The strain along [111] under uniaxial stress needed for a target volume per atom in LaFe4P12 (Im-3)

Goal: find the strain along [111] under uniaxial stress that brings the volume per atom of LaFe4P12 (Im-3) to 13.702 Å³, give or take 0.010 Å³. Method: PET-OMAD-S, code: UPET 0.3.1. Runs are possible only at -2.4, -1.6, -0.8 and 0 %.

The first run, at -1.6 %, gives 13.571 Å³. Our last value was too low, and since stretching a crystal usually gives it more volume, we know where to look next. The run at 0 % gives 13.702 Å³. That meets the target of 13.702 Å³ within the tolerance, so no further runs are needed.